At which biaxial strain in the (001) plane does the minimum direct gap of ScAlN2 (P4/mmm) reach 2.833 eV? A deviation of 0.006 eV is allowed. The runs use r2SCAN0 in VASP. A separate method was used for the structures. They were relaxed with PBE first. The settings at which a calculation may be performed are restricted to -2, -1, 0, +1 and +2 %.

A first calculation at 0 % gives 2.904 eV. This is too high. One run does not show which way to go. So the second run is at +2 %. It gives 2.955 eV. A linear estimate from the last two runs points to about -2.8 %. The run at -2 % is the nearest possible. Its value is 2.829 eV. This meets the target. The setting is -2 %, and the value is 2.829 eV.